Finding the biaxial strain in the (0001) plane that gives TaSnS2 (P6_3/mmc) the wanted mean nearest-neighbour distance

Using PET-MAD-S 1.6 in UPET, I search for the biaxial strain in the (0001) plane at which the mean nearest-neighbour distance of TaSnS2 (P6_3/mmc) equals 2.5737 Å, within 0.0010 Å. The settings at which I am able to carry out runs are -1, 0, +1 and +2 %.

I begin at +1 %, which gives 2.5662 Å. My result is too low at this point. Since stretching a crystal usually moves its atoms apart, the next setting should be +2 %. It gives 2.5734 Å. That meets the tolerance, and the search is complete.